Target: a density of 4.44 g/cm³ for Mg2ZnCdO4 (P3m1), within 0.01 g/cm³. Setting varied: biaxial strain in the (0001) plane. Each run is calculated with optPBE-vdW in VASP 6.6.1. Only the settings -1.2, 0, +1.2 and +2.4 % are supported for runs.

The first run, at -1.2 %, gives 4.55 g/cm³. It is known that stretching a crystal usually lowers its density. As the value so far is too high, 0 % is the appropriate next setting. It yields 4.50 g/cm³.

From the last two runs, a linear estimate places the target at about +1.4 %. At +1.2 %, the nearest setting available, the result is 4.44 g/cm³. With this result inside the tolerance, the workflow finishes after three runs.